Target: an in-plane stress of 1.042 GPa for Mg3Au (P6_3/mmc), with a tolerance of 0.200 GPa. We vary the biaxial strain in the (0001) plane and calculate each case with optB88-vdW in CP2K. Only -1.6, -0.8, +0.8 and +1.6 % are possible settings for a run here.

The first calculation is at −0.8 %, and it gives −1.214 GPa. The value so far is too low. Since more stretching needs more tensile stress, the next setting to try is +1.6 %, and it gives 2.182 GPa. A linear estimate through the last two runs points to about +0.79 %. We run the nearest setting, +0.8 %, and obtain 1.128 GPa. This is close enough to 1.042 GPa, within the tolerance. The search ends after three runs.